For CaMgHfGe2 (Cmmm), what biaxial strain in the (001) plane gives a strain normal to the plane of 0.8 % within 0.2 %? Calculations with PBEsol, done in VASP 6.6.1, will tell us. Runs were not possible at arbitrary settings. We could use -2, -1, +1 and +2 % and no others.

At −2 %, the starting point, the calculation yields 1.5 %.

The result so far is too high. Since a crystal that is stretched in a plane usually gets thinner across it, the next setting should lie on the side that corrects this, so we ran −1 %, which gave 0.8 %.

This meets the target within the tolerance, and the search stops here. All together, two runs were made.